### Target lattice parameter c of TaNbN2 (Pmm2) and the corresponding share of N replaced by C

At what share of N replaced by C does TaNbN2 (Pmm2) have a lattice parameter c of 5.081 Å, within 0.003 Å? This is determined by calculation, using PBEsol in VASP. For this study, calculations are possible at 0, 6.25, 12.5 and 25 % and at no other setting.

The first run, at 25 %, gives 5.120 Å.

Because the first setting was at the edge of the range and its value was too high, the remaining settings all lie in one direction. 6.25 % follows and returns 5.087 Å.

Drawing a straight line through the two most recent results puts the target near 2.8 %. At 0 %, the closest available setting, the result is 5.074 Å.

The search ends without a match. Settings 0 % and 6.25 % are adjacent and bracket the target of 5.081 Å, yet both fall outside tolerance. 6.25 % comes closest with 5.087 Å, and linear interpolation places the target at roughly 3.4 %.

The runs described above are listed below in the order in which they were carried out.

```
share replaced (%),c (Å)
25,5.120
6.25,5.087
0,5.074
```